# The biaxial strain in the (001) plane that gives SiSn (Cm) a chosen density

We seek the biaxial strain in the (001) plane for which the density of SiSn (Cm) equals 4.59 g/cm³ within 0.01 g/cm³. The calculations are done with GFN1-xTB using tblite 0.8.0. The set of possible settings was limited to -1.5, -0.75, 0, +0.75 and +1.5 %.

We begin at 0 %. The result is 4.55 g/cm³. The value obtained so far is too low. Since stretching a crystal usually lowers its density, the search moves to -0.75 %. This run gives 4.59 g/cm³. The result falls within the tolerance. In total, the search took two runs.